At which biaxial strain in the (001) plane does Ga4Sb2AsP (Cm) have a volume per atom of 25.14 Å³? A deviation of up to 0.04 Å³ is accepted. The search uses MACE-MPA-0 calculations run in MACE. Only the settings -3, -2, -1 and 0 % are available for runs.

A first run at 0 % gives 25.74 Å³. The current value is too high. It is known that stretching a crystal usually gives it more volume. The next setting is chosen on that basis. The run uses −2 %. It gives 25.16 Å³. This lies within the tolerance. The search ends after two runs.